I search 10 crystals of space group R3m that contain nitrogen for a maximum zone-centre phonon frequency without LO shift of 478 cm⁻¹, within 20 cm⁻¹. Each candidate gets its own PBE+D3(BJ) calculation in VASP 6.6.1. Here is the known mean atomic mass of every candidate.

```json
[
  {"candidate": "LiBiNF", "mean atomic mass (u)": 62.23},
  {"candidate": "Hg2BrN", "mean atomic mass (u)": 123.77},
  {"candidate": "ZnSiN2", "mean atomic mass (u)": 30.37},
  {"candidate": "MgSiN2", "mean atomic mass (u)": 20.10},
  {"candidate": "LiAlNCl", "mean atomic mass (u)": 20.84},
  {"candidate": "AlBPN", "mean atomic mass (u)": 20.69},
  {"candidate": "NbSbN2Cl2", "mean atomic mass (u)": 52.26},
  {"candidate": "Zr2BrN2Cl", "mean atomic mass (u)": 54.30},
  {"candidate": "ZnGeN2", "mean atomic mass (u)": 41.51},
  {"candidate": "SiGeN2", "mean atomic mass (u)": 32.18}
]
```

Among crystals of space group R3m that contain nitrogen, a higher mean atomic mass mostly goes with a lower maximum zone-centre phonon frequency without LO shift, according to earlier results. That guides which candidate I try.

1. ZnSiN2 goes first, at 1007 cm⁻¹.
2. Too high, so I move to a higher mean atomic mass. Hg2BrN has 123.77 u and comes out at 472 cm⁻¹.

This lies within the tolerance, so the search ends with this crystal after two runs.